Which of 12 crystals of space group Pmn2_1 that contain germanium has a density of states near the Fermi level of 0.58 states/eV per atom within 0.02 states/eV per atom is determined by LDA calculations in FLEUR, one candidate at a time. The crystal structures were relaxed beforehand with PBEsol.

For all candidates, the mean atomic mass is known beforehand:

| candidate | mean atomic mass (u) |
|---|---|
| Pt2SiGe | 122.7 |
| TiCoGe2 | 63.0 |
| NiPtGe2 | 99.8 |
| TiPdGe2 | 74.9 |
| NiIrGe2 | 99.0 |
| Ru2SiGe | 75.7 |
| Pd2SiGe | 78.4 |
| PtIrSiGe | 122.0 |
| NiPtSiGe | 88.6 |
| NiPdGe2 | 77.6 |
| TiIrGe2 | 96.3 |
| TiNiGe2 | 63.0 |

For crystals of space group Pmn2_1 that contain germanium, earlier results show that a higher mean atomic mass mostly goes with a lower density of states near the Fermi level, and the choice of candidates follows this.

First, NiPdGe2 is calculated: 0.27 states/eV per atom.

The result is too low. Next is TiCoGe2, whose mean atomic mass is lower (63.0 u), giving 0.59 states/eV per atom.

This is within tolerance of the target, 0.58 states/eV per atom, so this crystal is the one sought. The search took two runs.